Among 12 crystals of three elements, we look for a minimum direct gap of 0.817 eV, allowing a tolerance of 0.100 eV. The minimum direct gap is computed with LDA in GPAW with local orbitals, one candidate at a time. The crystal structures had been relaxed with PBEsol before these calculations. For all candidates, the mean atomic mass is known in advance, as given in the following table.

```
candidate	mean atomic mass (u)
ScAuGe (half-Heusler)	105
Si5SnN8 (R-3m)	27
ScAuSi (half-Heusler)	90
Sc2InN3 (P-3m1)	41
MgGeS3 (R-3)	39
GaInP2 (Pmn2_1)	62
MgGeO3 (R-3)	29
AlPO4 (I-4)	20
BeSnS2 (P3m1)	48
CdZnS2 (P3m1)	60
LiMgP (half-Heusler)	21
ZnBeSe2 (P3m1)	58
```

Earlier results for crystals of three elements show a tendency for the minimum direct gap to be smaller when the mean atomic mass is higher. This is used to guide the selection.

For AlPO4, the first candidate, the minimum direct gap comes out as 5.987 eV. This is too high, so a crystal with a higher mean atomic mass comes next: ScAuGe, whose mean atomic mass is 105 u. It gives 0.776 eV. This value agrees with the target of 0.817 eV within the tolerance, so this crystal is the one looked for.